**Finding a crystal of chosen ionisation energy among films with (100) faces**

Among 10 films with (100) faces, the task is to find a crystal whose ionisation energy is 5.6 eV to within 0.1 eV. The ionisation energy is calculated with r2SCAN, in VASP, candidate by candidate.

Earlier calculations give the following band gap for each candidate.

```
candidate        crystal structure              film  band gap (eV)
Si3Sn(100)                    P2/m  22.8 Å, H-capped           0.48
Cd3Se2S(100)                  Imm2             8.6 Å           1.88
CsAg3S2(100)                  C2/m            21.9 Å           0.74
Sr2MgWO6(100)                 I4/m            11.0 Å           2.17
Al2AsP(100)                 Pmn2_1             7.9 Å           2.18
Sc3Al2N5(100)                 C2/m             8.8 Å           1.21
Al2PN(100)                   P-4m2            12.4 Å           0.97
Al2B3As5(100)                   C2             8.2 Å           0.88
SrAgSF(100)                 P4/nmm             6.1 Å           0.95
Cd5TeSe2S2(100)              I-4m2             8.6 Å           1.53
```

In films with (100) faces, as earlier results show, a higher ionisation energy mostly accompanies a larger band gap. The search uses this as a guide.

First comes CsAg3S2(100). Its ionisation energy is 4.1 eV.

The last result is too low, so a crystal with a larger band gap comes next: Cd3Se2S(100), at 1.88 eV. It gives 6.1 eV.

The straight line through the two latest results meets the target at a band gap near 1.59 eV. The next candidate, Cd5TeSe2S2(100) (1.53 eV), returns 5.7 eV.

The result is close enough to the target, and the search among crystals stops here.